Which of 16 gallium vacancies has a defect formation energy of 7.34 eV, within 0.30 eV? The defect formation energy is calculated for one candidate at a time, with SevenNet-0 in SevenNet. Earlier calculations give the outward shift of the neighbours for every candidate, as shown in the table.

| candidate | crystal structure | defect | mean outward shift of neighbours (Å) |
|---|---|---|---|
| Lu3GaO6 | R-3 | Ga vacancy (site 2 of 2), cell of 39 atoms | 0.16 |
| Ga3InO6 | R3 | Ga vacancy (site 2 of 3), cell of 39 atoms | 0.18 |
| Al3GaSb3As | R3m | Ga vacancy, cell of 31 atoms | -0.22 |
| Ga2CdO4 | spinel | Ga vacancy, cell of 27 atoms | 0.25 |
| Ga4In2Sb5As | Pm | Ga vacancy (site 3 of 4), cell of 23 atoms | -0.52 |
| SrGa2 | P6/mmm | Ga vacancy, cell of 23 atoms | -0.13 |
| Al3GaO6 | R3 | Ga vacancy, cell of 39 atoms | 0.14 |
| GaInN2 | P3m1 | Ga vacancy (site 2 of 2), +2.4% biaxial strain in the (0001) plane, cell of 31 atoms | 0.35 |
| BaLaGaO4 | I4mm | Ga vacancy, cell of 34 atoms | 0.18 |
| Ga4InSb5 | R3m | Ga vacancy (site 3 of 4), cell of 29 atoms | -0.25 |
| Al2GaAs3 | Cc | Ga vacancy, cell of 35 atoms | -0.26 |
| Ga3AlAs4 | Amm2 | Ga vacancy (site 1 of 2), cell of 31 atoms | -0.27 |
| GaInAsP | R3m | Ga vacancy, cell of 27 atoms | -0.29 |
| GaAs | zinc blende | Ga vacancy, cell of 31 atoms | -0.29 |
| GaN | wurtzite | Ga vacancy, cell of 35 atoms | 0.15 |
| GaAlN2 | P3m1 | Ga vacancy (site 1 of 2), cell of 31 atoms | 0.29 |

Among gallium vacancies, a larger outward shift of the neighbours mostly goes with a higher defect formation energy, according to earlier results. The search uses this to choose the next candidate. The search begins with the Ga vacancy in Ga3InO6. Its defect formation energy is 8.32 eV. This is too high, so a crystal with a smaller outward shift of the neighbours is tried next: the Ga vacancy in GaN, whose outward shift of the neighbours is 0.15 Å. It gives 7.16 eV. This crystal is the one that was looked for, and the search ends here.